The aim is to find the biaxial strain in the (001) plane at which the in-plane stress of SnPb4Se5 (I4/mmm) reaches -1.92 GPa, within 0.40 GPa. Calculations with PET-OMat-S in UPET are used to answer this. Runs can be performed at -3, -1.5, +1.5 and +3 %, and at no settings in between.

The first run, at -3 %, gives -4.41 GPa. At this point the result is too low. It is known that more stretching needs more tensile stress. This points the search toward +1.5 %, where the value is 1.59 GPa.

A straight line through the last two runs reaches the target at about -1.1 %. The nearest available setting is -1.5 %, which gives -1.98 GPa. The result lies within the tolerance, and the search is complete after three runs.